Among 9 crystals that contain germanium, which one reaches a minimum direct gap of 0.5 eV, to within 0.1 eV? Candidates are calculated one by one with PBE in FLEUR. The crystal structures had been relaxed with PBEsol before these calculations.

The candidates and their known mean atomic masses are:

| candidate | structure | mean atomic mass (u) |
|---|---|---|
| GeSe | R3m | 76 |
| GeSnO4 | P2_1/c | 43 |
| Si5Ge3 | P-43m | 45 |
| GeSnN2 | Ima2 | 55 |
| Si2Ge3Sn | I-4m2 | 65 |
| SrSiGePbO6 | Pmmm | 49 |
| CsGeBr3 | R3m | 89 |
| Ge4Sn3Te3Se4 | R3m | 96 |
| GeO2 | Pa-3 | 35 |

Earlier results for crystals that contain germanium show that those with a higher mean atomic mass mostly have a smaller minimum direct gap. This guides the choice of the next candidate.

I start with Ge4Sn3Te3Se4, which gives 0.2 eV.

The result is below the target. I turn to a crystal with a lower mean atomic mass, CsGeBr3 (89 u), which gives 0.5 eV.

So this is the crystal that fits the target of 0.5 eV. The search ends after two runs.